Using ABINIT 10.8.3 and PBE, the density of states near the Fermi level is calculated for candidates from a set of 12 crystals that contain niobium, one at a time, until a value within 0.050 states/eV per atom of 2.065 states/eV per atom is found. The candidates and their volume per atom, as obtained in earlier calculations:

```
candidate  structure  volume per atom (Å³)
NbSnPb2O6      Fm-3m                 14.10
NbAlRu2       P4/mmm                 14.81
Ta2NbRu3      P4/mmm                 16.12
NbH2        fluorite                  7.91
Nb2CN           P3m1                 13.75
Zr2NbCN2        P3m1                 11.94
TiNb       CsCl type                 17.46
Nb2AsC      P6_3/mmc                 14.43
NbC        NiAs type                 11.28
NbPtIrW         Pmm2                 15.76
NbRu       CsCl type                 15.98
NbAl2Ru3       P-3m1                 14.39
```

Among crystals that contain niobium, a larger volume per atom has mostly gone with a higher density of states near the Fermi level in earlier results. The next candidate is chosen on this basis. The search begins with NbPtIrW, which gives 0.704 states/eV per atom. The value is too low. TiNb, with its larger volume per atom of 17.46 Å³, is calculated next and yields 2.041 states/eV per atom. The search is complete: the crystal sought has been identified after two runs.